For Al (fcc), which pressure gives a lattice parameter a of 3.94 Å, within 0.01 Å? I find out by running PBEsol calculations in Quantum ESPRESSO. You can choose among 0, 2.5, 5 and 10 GPa, since these are the settings at which runs can be done.

My first run, at 0 GPa, gives 4.01 Å. The value so far is too high. Since pressure usually shortens the lattice parameters, I know which side to search on, and I try 2.5 GPa next. It gives 3.98 Å. I fit a straight line to the last two runs and read off about 5.8 GPa. The run at 5 GPa, the nearest available setting, gives 3.94 Å. That is within the tolerance, which ends the search.

For reference, I collect every run from the steps above in the following table, in the order in which they were made.

```
pressure (GPa),a (Å)
0,4.01
2.5,3.98
5,3.94
```